Screening crystals of three elements by Young's modulus

Which of 10 crystals of three elements has a Young's modulus of 56.34 GPa, within 10.00 GPa? We calculate the Young's modulus one candidate at a time with MACE-MPA-0 in MACE.

Earlier calculations provide the volume per atom of each candidate, listed below.

| candidate | structure | volume per atom (Å³) |
|---|---|---|
| NbPO5 | P4/nmm | 12.814 |
| Zr5C2N3 | I4/mmm | 12.620 |
| Mg6SO5 | P2/m | 10.892 |
| In4As3P | I-42m | 28.818 |
| ZrHf4N5 | I4/m | 11.767 |
| Zr4HfN5 | C2/m | 12.127 |
| MoTe3O12 | P4/mmm | 13.968 |
| Al2Ga2Pd7 | P-6m2 | 15.920 |
| NiPt3Si4 | Pm | 14.487 |
| Hf3NbC4 | Pm-3m | 12.272 |

Earlier results for crystals of three elements show that those with a larger volume per atom mostly have a lower Young's modulus, and this guides the choice.

1. The first candidate is Mg6SO5, and its Young's modulus comes out at 183.72 GPa.
2. The result is too high, so we move to a crystal with a larger volume per atom: Al2Ga2Pd7, with 15.920 Å³. It gives 47.79 GPa.

With this result the crystal matches 56.34 GPa, and the search stops after two runs.